### Finding the strain along [100] under uniaxial stress at which HfSnO4 (Cmmm) reaches a target minimum direct gap

Target: a minimum direct gap of 3.45 eV ± 0.01 eV for HfSnO4 (Cmmm). Runs with G0W0@PBE in ABINIT 10.8.3 vary the strain along [100] under uniaxial stress until the target is met. These calculations use structures relaxed earlier with PBE. Runs are possible only at 0, +1, +2 and +3 %.

The first run, at 0 %, gives 3.69 eV. The first run uses the setting at one end of the range and gives a value that is too high. Only settings on one side remain, so +2 % comes next. It gives 3.53 eV. A straight line through the last two results puts the target at roughly +3.0 %. At +3 %, the nearest setting available, the value is 3.45 eV. This lies within the tolerance, so the search ends after three runs.